Which of the crystals that contain tantalum has the wanted formation energy

I am looking for a crystal among 11 crystals that contain tantalum whose formation energy is -0.939 eV/atom, within 0.020 eV/atom. Each candidate is calculated in turn with r2SCAN+D3(BJ) in GPAW.

Each candidate's mean atomic mass is already available and appears in the table below.

| candidate | mean atomic mass (u) |
|---|---|
| Hf2TaNbTe8 (C2/m) | 137.6 |
| TaSn3Se8 (C2/m) | 97.4 |
| TiTaSnS6 (P3m1) | 60.0 |
| YTaSe2S4 (Pm) | 69.5 |
| ZrTaSnSe6 (P3m1) | 96.1 |
| TaS2 (CdI2 type) | 81.7 |
| TaSe2 (P6_3/mmc) | 113.0 |
| TaWSeS3 (P3m1) | 90.0 |
| TaSnS4 (P-3m1) | 71.3 |
| TaMo3TeS7 (Cm) | 68.4 |
| TaNbW2Se8 (P-6m2) | 106.1 |

For crystals that contain tantalum, earlier results suggest that a higher mean atomic mass mostly goes with a higher formation energy, and the choice of candidates follows this. The first candidate is TaWSeS3, and its formation energy comes out as -1.047 eV/atom. That is too low, so the next candidate should have a higher mean atomic mass: TaSn3Se8, with 97.4 u. It gives -0.530 eV/atom. A linear estimate from the last two results gives a mean atomic mass of about 91.5 u. The closest remaining candidate is ZrTaSnSe6 (96.1 u). Its result is -0.948 eV/atom. This is the crystal that was looked for, so the search ends here.